Task: find, among 10 sheets that contain chlorine, a crystal whose ionisation energy is 7.754 eV (tolerance 0.060 eV). Method: PBE+D3(BJ), program: unnamed code, one candidate per run. The table gives the band gap of the candidates, taken from earlier calculations.

```
candidate             form  band gap (eV)
Re3Se4Cl          2 layers            1.1
MgCl2             2 layers            5.9
CuCl2             2 layers            0.2
NiCl2             3 layers            1.1
PdPtCl4           2 layers            1.1
AlCl3             4 layers            5.2
LiBiBr2Cl2        2 layers            2.8
GaTeCl            2 layers            2.2
Zr2TiSnN4Cl4      2 layers            1.3
MgCdCl4       single layer            4.2
```

In earlier results for sheets that contain chlorine, the band gap and the ionisation energy mostly rise together: a larger band gap, a higher ionisation energy. This trend guides the search among the candidates.

First candidate: Re3Se4Cl, with 6.261 eV.

Too low, so a larger band gap is chosen: AlCl3, at 5.2 eV. Result: 7.771 eV.

This is the crystal that was looked for. The search took two runs.